# Screening crystals of space group Pmmm that contain germanium for their mean nearest-neighbour distance

Among 11 crystals of space group Pmmm that contain germanium, which one has a mean nearest-neighbour distance of 2.631 Å to within 0.030 Å? We calculate the mean nearest-neighbour distance with MACE-MPA-0 in MACE 0.3.16, taking one candidate at a time.

As a guide, the following table lists the known mean atomic mass of each candidate.

```
candidate      mean atomic mass (u)
Ta2SiGe                         116
Ti3TaSi2Ge2                      66
Zr2SiGe                          71
Si2GeSnO8                        31
Ge3SnO8                          39
CoNiSiGe                         55
Si3GeO8                          24
ZrTaSiGe                         93
Zr2SiGeSe8                       76
Hf4SiGeSn2O16                    55
ZrTiSiGe                         60
```

The search is guided by a trend seen in earlier results for crystals of space group Pmmm that contain germanium, namely that those with a higher mean atomic mass mostly also have a larger mean nearest-neighbour distance. Our first calculation is for CoNiSiGe, and the result is 2.442 Å. Too low. Following the rule of thumb, we move to a higher mean atomic mass and calculate Ti3TaSi2Ge2 (66 u), which gives 2.606 Å. This is close enough to the target of 2.631 Å, so this is the crystal we set out to find.